## Screening crystals of space group Pm-3m for a chosen volume per atom

This search covers 11 crystals of space group Pm-3m. The target is a volume per atom of 22.43 Å³, within 0.50 Å³, and each candidate gets its own PET-OMat-S run in UPET 0.3.1. Each candidate's mean atomic mass is given here:

| candidate | mean atomic mass (u) |
|---|---|
| LiCo3C | 39.1 |
| VCo3N | 48.3 |
| GaAl3As4 | 56.3 |
| ScSi4Sn3 | 64.2 |
| Ge | 72.6 |
| Ca3GeAs | 53.6 |
| Nb4C3N | 52.7 |
| LuSc3N | 64.8 |
| Zr3TiC4 | 46.2 |
| AlIn3N4 | 53.4 |
| Hf3SiN4 | 77.4 |

Earlier results for crystals of space group Pm-3m show that a higher mean atomic mass mostly goes with a larger volume per atom. This guides the choice. The first candidate is LiCo3C. Its volume per atom comes out as 10.27 Å³. This is too low, so we pick a crystal with a higher mean atomic mass: GaAl3As4, at 56.3 u. It gives 18.88 Å³. From the last two results, a straight line gives about 63.4 u for the mean atomic mass. We take ScSi4Sn3 (64.2 u) and get 22.12 Å³. That is the crystal we were after. The search ends.